Which of these 15 crystals that contain calcium has a maximum zone-centre phonon frequency without LO shift of 854.7 cm⁻¹, to within 30.0 cm⁻¹? We find out by calculating candidates one after another with PET-MAD-S 1.6 in UPET.

Earlier calculations give the following volume per atom for each candidate.

```
candidate            volume per atom (Å³)
CaZn2P2 (P-3m1)                    19.043
CaZn2SbP (P3m1)                    22.089
Ca2AgPb (Amm2)                     28.925
Ba2CaWSe6 (I4/m)                   28.540
CaB6 (Pm-3m)                       10.052
CaGe3Se2S2 (P4/mmm)                22.435
Ca2MgZnPd (Imm2)                   23.799
SrCa2F6 (P-3m1)                    14.407
CaHgCl3 (R3c)                      28.527
CaCuAs (P-62m)                     18.889
CaCl2 (fluorite)                   25.067
Ca3SbP (Pmm2)                      34.472
CsKCa2Sb2 (Pmmm)                   45.683
CaZrSi2Sb2 (Imm2)                  23.987
CaMoO4 (I4_1/a)                    12.985
```

Earlier work on crystals that contain calcium gives a useful rule of thumb: larger volume per atom, mostly lower maximum zone-centre phonon frequency without LO shift. That is what steers the next pick. Our first run is on Ba2CaWSe6, which gives 255.6 cm⁻¹. We fell short, so the next pick has a smaller volume per atom. That is CaB6, with 10.052 Å³, giving 1168.0 cm⁻¹. From the last two runs, a linear estimate suggests a volume per atom near 16.400 Å³. SrCa2F6 is closest among the rest at 14.407 Å³, and it comes out at 386.2 cm⁻¹. The straight line through the two most recent results hits the target at about 11.797 Å³ in volume per atom. Nearest remaining is CaMoO4, at 12.985 Å³, giving 862.9 cm⁻¹. This is the crystal we were looking for, so the search stops after four runs.